Which of 11 films that contain germanium has an ionisation energy of 7.569 eV, within 0.090 eV? To find out, we run r2SCAN calculations in VASP 6.6.1, one candidate per run. Just so it's clear where the structures come from, they had been relaxed with PBEsol beforehand, not with the method used for these values. From earlier calculations we already know the band gap of each candidate:

```
candidate,crystal structure,film,band gap (eV)
SiGeO4(001),P2_1/c,9.3 Å,3.29
Si2GeC(11-20),P3m1,3.4 Å,0.74
SiGeN2O(010),Cm,4.5 Å,1.16
TiGeO4(100),Pmn2_1,8.7 Å,2.67
ZnCd3Ge4N8(010),–,"14 Å, Zn at the surface",1.39
MgGeAs2(110),I-42d,4.2 Å,1.33
GeSn(0001),R-3m,"14.1 Å, H-capped",0.24
ZrGeTe4(110),Cmc2_1,7.7 Å,0.74
SiGeSn(100),C2/m,"6.2 Å, H-capped",1.28
K3AuGe4(100),Pmmn,6.6 Å,1.06
Si3Ge(001),P2/m,"6.7 Å, H-capped",1.27
```

Because earlier results for films that contain germanium show a larger band gap mostly paired with a higher ionisation energy, the band gap guides which candidate to try.

The first candidate is Si3Ge(001), and it gives 4.763 eV. This undershoots. The search turns to SiGeO4(001), whose band gap is larger at 3.29 eV. The result is 7.557 eV. So this is the crystal we were looking for.